### Searching crystals that contain aluminium for a given effective electron mass

The aim is a crystal with an effective electron mass of 0.041 mₑ, within 0.010 mₑ, chosen from 14 crystals that contain aluminium. Candidates are calculated one by one with LDA in CP2K. Earlier calculations give me the band gap for each candidate, as follows.

```
candidate     structure  band gap (eV)
AlGaIn3As3P2         Cm            0.4
Mg2AlAgSe4        I-42m            1.6
Al2Ga4As3P3       P-4m2            1.2
Sc2AlGaN4           R3m            0.6
AlGa2InSe6           Cm            0.7
Al4Sb3As           P3m1            0.4
Al3InO6              R3            3.7
YAl2Ga2InP6          Cm            1.2
AlGaIn4As2P4       C222            0.6
Sc2Al2GaAs5        Imm2            1.0
Sc2AlInN4         P-4m2            1.8
Al5GaN6            P3m1            3.7
AlIn2N3           I-4m2            0.6
AlInS3         P6_3/mmc            1.0
```

Earlier results tell me that, for crystals that contain aluminium, the effective electron mass mostly follows the band gap. This guides which candidate I try next.

To begin, I calculate YAl2Ga2InP6 and obtain an effective electron mass of 0.213 mₑ.

That is too high, so I turn to a crystal with a smaller band gap: AlGaIn3As3P2, at 0.4 eV. It gives 0.039 mₑ.

This is close enough to the target of 0.041 mₑ, so I stop here with this crystal after two runs.